Search over the share of S replaced by Se for a target lattice parameter a of SiS2 (CdI2 type)

The question addressed here was at which share of S replaced by Se the lattice parameter a of SiS2 (CdI2 type) would equal 3.2736 Å to within 0.0008 Å. It was answered with PET-OMat-S+D3(BJ) calculations in UPET 0.3.1. The grid of settings comprised 0, 2.08, 3.12 and 5.56 % only.

The initial setting was 5.56 %, giving 3.2818 Å. Since the result from the extreme setting used first was too high, all remaining candidates lay on one side of it. The run with 3.12 % followed and yielded 3.2781 Å. A straight line through the last two runs reached the target at about 0.2 %. The nearest available setting was 0 %, which gave 3.2710 Å. The straight line through the previous two runs crossed the target at about 1.1 %. At 2.08 %, the setting nearest to this, the value was 3.2750 Å. Between 0 % and 2.08 %, two adjacent settings, the results enclosed the target of 3.2736 Å, but neither came within the tolerance. The closer of the two was 2.08 %, which gave 3.2750 Å. By linear interpolation, the target would be reached at about 1.4 %.